Here the task is to find which pressure gives CaF2 (fluorite) a band gap of 7.9 eV, within 0.1 eV, and LDA calculations in SIESTA do the work. Now, runs can be done at 0, 5, 10 and 20 GPa, but not at any other setting.

First we try 0 GPa. That gives 7.3 eV. An extreme setting was tried first, and its value is too low. The search therefore moves to the remaining side, starting with 10 GPa, which yields 7.9 eV. So we have hit the target of 7.9 eV within the tolerance, and it took two runs in total.